Our target is a density of 9.52 g/cm³, with a tolerance of 0.20 g/cm³. The candidates are 13 crystals that contain aluminium. We compute their densities one by one with SevenNet-l3i5 in SevenNet.

The table below gives the known mean atomic mass of every candidate.

```
candidate    structure  mean atomic mass (u)
AlInHgSe2O2         C2                 76.05
AlWSeS3           Amm2                 64.33
AlNi         CsCl type                 42.84
Al4GaCo5        P4/mmm                 47.23
Cr2AlAs           P2_1                 51.47
NaAl2CuO4        P-6m2                 25.56
Al2Cu3Ag3         R-3m                 71.03
TiAlWMo          F-43m                 88.66
Al2In4As3N3         Cm                 65.00
ScAlO3              R3                 23.99
YAl6GaO12           P1                 25.63
Al7Co4Rh          Pmmm                 43.96
AlBP2              R3m                 24.93
```

Earlier results give us a guide for crystals that contain aluminium. The mean atomic mass and the density mostly rise together in them. So a higher mean atomic mass points to a higher density.

Step 1: calculate Al2Cu3Ag3. The result is 7.88 g/cm³. The result falls short of the target. The next candidate should have a higher mean atomic mass. We take TiAlWMo, whose mean atomic mass is 88.66 u, and obtain 9.39 g/cm³. This is within the tolerance. So this crystal is the one we were looking for.